Searching crystals that contain nitrogen for a given longitudinal speed of sound

Target: a longitudinal speed of sound of 8.7 km/s, with a tolerance of 0.2 km/s, from a pool of 16 crystals that contain nitrogen. We calculate candidates one by one with HSE06 in the unnamed code.

The table shows the volume per atom of every candidate, taken from earlier calculations.

| candidate | structure | volume per atom (Å³) |
|---|---|---|
| Zr3C2N | I4/mmm | 12.6 |
| Y3ZnN | Pm-3m | 21.8 |
| MgWN2 | P6_3/mmc | 9.6 |
| TaNbN | P4/nmm | 13.0 |
| Si3Ge2SnN8 | Pm | 11.9 |
| In3BN4 | P-43m | 12.4 |
| VW2N3 | R32 | 9.5 |
| Al4GaN5 | R-3m | 8.4 |
| Ti3GeN4O2 | P1 | 15.8 |
| La2TaN3O | Immm | 14.7 |
| Cr2N | P-31m | 9.2 |
| AsNO | I2_12_12_1 | 15.1 |
| YTaN2 | P6_3/mmc | 11.9 |
| ZrCuN2 | P3m1 | 12.0 |
| HfNb3CN3 | Pm-3m | 10.9 |
| ScAl3N4 | P-43m | 11.3 |

For crystals that contain nitrogen, earlier results point to a pattern: when the volume per atom is larger, the longitudinal speed of sound is mostly lower. We choose candidates with that in mind. We start with TaNbN: 6.0 km/s. Too low. We move to a smaller volume per atom and take Al4GaN5, with 8.4 Å³, which gives 10.8 km/s. A linear estimate through the last two points suggests a volume per atom near 10.4 Å³. HfNb3CN3, with 10.9 Å³, is the nearest candidate left, and it gives 7.5 km/s. From the last two results, a straight line gives a volume per atom of about 10.0 Å³. Closest among the rest is MgWN2 at 9.6 Å³, which gives 7.5 km/s. Too low, which points to a smaller volume per atom. Cr2N, at 9.2 Å³, gives 8.7 km/s. The search stops with this crystal, since it is the one we were looking for.